**Finding a crystal with a chosen electron affinity among films with (110) faces that contain oxygen**

Which of 9 films with (110) faces that contain oxygen has an electron affinity of 4.834 eV, within 0.100 eV? To find out, I calculated the electron affinity with PBE in Quantum ESPRESSO for one candidate after another. Each candidate's band gap is known from earlier calculations and is given in the following table.

| candidate | crystal structure | film | band gap (eV) |
|---|---|---|---|
| ZnHgO2(110) | Cmmm | 6.1 Å | 0.174 |
| AlHO2(110) | Pnma | 4.1 Å | 3.948 |
| BaO(110) | rock salt | 11.9 Å | 1.556 |
| ZnO(110) | – | 10 Å, Zn at the surface | 1.171 |
| Na2HgO2(110) | I4/mmm | 7.4 Å | 1.963 |
| MgO(110) | zinc blende | 9.8 Å | 2.863 |
| Ba2CaMoO6(110) | Fm-3m | 6.0 Å | 2.502 |
| LiGaO2(110) | P4/mmm | 4.2 Å | 1.236 |
| TaAlO4(110) | C2/m | 7.2 Å | 4.044 |

Among films with (110) faces that contain oxygen, the earlier calculations mostly pair a larger band gap with a smaller electron affinity. I applied this rule only to films with (110) faces that contain oxygen when choosing the next candidate.

The search began with Ba2CaMoO6(110), which gave an electron affinity of 2.224 eV. Since the result was too low, the next candidate needed a smaller band gap. I chose ZnO(110), with 1.171 eV, and got 4.834 eV. That matches the target of 4.834 eV within the tolerance, which makes this crystal the one sought. The search took two runs.